For AlIn2SbAs2 (P3m1), the biaxial strain in the (0001) plane is adjusted until the calculated in-plane stress lies within 0.2 GPa of −1.8 GPa. All runs use PBEsol in VASP 6.6.1. Runs can be performed at -1.6, -0.8, +0.8 and +1.6 %, and at no other setting.

Run 1: at +0.8 %, result 0.8 GPa. Present result: too high. Relevant relation: more stretching needs more tensile stress. Next setting: −0.8 %. Result at −0.8 %: −0.9 GPa. A straight line through the last two runs reaches the target at about −1.65 %. The nearest available setting is −1.6 %, which gives −1.9 GPa. With this result the target of −1.8 GPa is reached within the tolerance, and the search stops.

The runs are summarized in the following table, in chronological order.

```
strain (%),in-plane stress (GPa)
0.8,0.8
-0.8,-0.9
-1.6,-1.9
```